Among crystals with the Heusler structure, a crystal with the wanted transverse speed of sound

Which of these 10 crystals with the Heusler structure has a transverse speed of sound of 2.869 km/s, to within 0.050 km/s? We work through them one at a time with MACE-MPA-0 in MACE.

We have the mean atomic mass for all candidates in hand. Here it is.

| candidate | mean atomic mass (u) |
|---|---|
| Al2CoCu | 44.1 |
| CrBe2Co | 32.2 |
| TiRu2Sn | 92.2 |
| Al2CoNi | 42.9 |
| Li2LaSn | 67.9 |
| VMn2Al | 47.0 |
| Li2LuMg | 53.3 |
| Ca2LiGa | 39.2 |
| VAlCo2 | 48.9 |
| Ca2LiIn | 50.5 |

For crystals with the Heusler structure, earlier results show a transverse speed of sound that is mostly lower where the mean atomic mass is higher. We let this guide which candidate to try. For CrBe2Co, the first candidate, the transverse speed of sound is 4.085 km/s. Above target, so we go to Li2LaSn, whose mean atomic mass is higher at 67.9 u. Result: 2.640 km/s. Too low. The next candidate is Li2LuMg, with a lower mean atomic mass of 53.3 u, and it gives 1.955 km/s. This goes against our rule of thumb: Li2LuMg took us away from the target. So the mean atomic mass is only a rough guide, and the search goes on. Since we fell short, we look for a lower mean atomic mass. Ca2LiGa, at 39.2 u, gives 2.845 km/s. That meets the target of 2.869 km/s within the tolerance, and the search stops here.